We look for the biaxial strain in the plane normal to [001] at which Hf (hcp) has a pressure of −3.3 GPa, within 0.2 GPa, and run PBEsol calculations in the unnamed code to find it. A run is possible at -3, -2.5, -2, -1.5, -1, -0.5, +0.5, +1, +1.5, +2, +2.5 and +3 %, and at no setting in between or beyond.

The search begins at +2 %, which gives −2.6 GPa. Because the value is too high and stretching a crystal lowers the pressure in it, the search chooses +3 % next. That run returns −3.8 GPa. A linear estimate from the last two runs puts the target near +2.58 %. We run at +2.5 %, the closest setting available, and obtain −3.2 GPa. This value falls within the tolerance of the target, so the search ends here after three runs.